Setting the minimum direct gap of GaSe (P6_3/mmc) by varying the number of layers

Which number of layers gives GaSe (P6_3/mmc) a minimum direct gap of 1.088 eV, within 0.050 eV? We address this with PBE+D4 calculations in CP2K. The geometries come from an earlier relaxation with PBE+D3(BJ). Calculations are available only at 1, 2, 3 and 4 layers.

The initial setting is 1 layer. It yields 2.095 eV. A value that is too high results from the first, extreme setting. Only the settings on one side stay in play. 3 layers follows and gives 1.255 eV.

The previous step helped but did not reach the target. We extend to 4 layers, which gives 1.113 eV. With this result inside the tolerance, the search stops.